Screening crystals that contain oxygen by density

The aim was to find, among 8 crystals that contain oxygen, one whose density is 1.9 g/cm³ to within 0.2 g/cm³, calculating candidates one after another with PBEsol in the unnamed code. For each candidate the mean atomic mass was known beforehand, as the table shows.

```json
[
  {"candidate": "Gd4BiSbO4", "structure": "P4/mmm", "mean atomic mass (u)": 102.37},
  {"candidate": "BaSnO2", "structure": "P4mm", "mean atomic mass (u)": 72.01},
  {"candidate": "Mg2VO3", "structure": "Immm", "mean atomic mass (u)": 24.59},
  {"candidate": "IrWO4", "structure": "I4_1md", "mean atomic mass (u)": 73.34},
  {"candidate": "Sr3Zr2TiO9", "structure": "Cmmm", "mean atomic mass (u)": 42.48},
  {"candidate": "ZnCoO2", "structure": "P-4m2", "mean atomic mass (u)": 39.08},
  {"candidate": "LiO", "structure": "P4_2/mmc", "mean atomic mass (u)": 11.47},
  {"candidate": "In3Hg5O4", "structure": "Cm", "mean atomic mass (u)": 117.62}
]
```

Among crystals that contain oxygen, a higher mean atomic mass has mostly gone with a higher density in earlier results, and this guides which candidate to try.

The search began with Mg2VO3, with a result of 4.4 g/cm³. This is too high, so we turned to a crystal with a lower mean atomic mass: LiO, whose mean atomic mass is 11.47 u, gives 1.8 g/cm³. With this the target of 1.9 g/cm³ is met within the tolerance, and this crystal is the answer.